# Finding a crystal with a set effective hole mass among crystals that contain aluminium

Which of these 13 crystals that contain aluminium has an effective hole mass of 0.19 mₑ, to within 0.04 mₑ? We work through them one at a time with PBE in Quantum ESPRESSO 7.5.

The following table collects the minimum direct gap of the candidates from earlier calculations.

| candidate | minimum direct gap (eV) |
|---|---|
| AlGa2As3 (I-4m2) | 0.63 |
| Al5As3P2 (R3m) | 2.00 |
| Al4As3P (R3m) | 1.93 |
| La2LuAlO6 (R-3) | 4.39 |
| MgAl2SnO6 (R32) | 1.55 |
| Al6SbAs2P3 (P3m1) | 0.42 |
| Al2GaIn2N5 (R3m) | 0.76 |
| LuScAl2O6 (P-3m1) | 4.26 |
| AlIn2BN4 (I-42m) | 0.80 |
| Al3InAs4 (R3m) | 0.77 |
| AlBAs2 (P-4m2) | 0.74 |
| ScAlGaN3 (I4mm) | 0.88 |
| InAlN2 (P4/mmm) | 2.11 |

A useful guide for crystals that contain aluminium: in earlier results, a larger minimum direct gap mostly came with a larger effective hole mass. We choose candidates with this in mind.

We begin with AlGa2As3 and obtain 0.10 mₑ. Too low. The next candidate is ScAlGaN3, with a larger minimum direct gap of 0.88 eV, and it gives 0.33 mₑ. Drawing a straight line through the last two points, we expect the target near a minimum direct gap of 0.73 eV. So we take AlBAs2 (0.74 eV) and get 0.21 mₑ. With 0.21 mₑ, AlBAs2 meets the target of 0.19 mₑ, so we stop here after three runs.